Which pressure brings the volume per atom of Al2SbP (P-4m2) to 23.253 Å³, give or take 0.060 Å³? The calculations below, done with PET-OMAD-S+D3(BJ) in UPET 0.3.1, settle it. The available runs are at 0, 1, 2 and 4 GPa, and computing at any other setting was not possible.

A first run at 0 GPa yields 23.732 Å³. So far the result is too high, and pressure lowers the volume per atom. That points to 2 GPa, and running it gave 23.092 Å³. With the target bracketed by 0 GPa and 2 GPa, a run at 1 GPa follows, giving 23.398 Å³. Since 1 GPa and 2 GPa are adjacent settings and their results straddle 23.253 Å³ without either landing within tolerance, there is nothing more to try. The nearest is 1 GPa, giving 23.398 Å³. Drawing a straight line between the two gives about 1.5 GPa.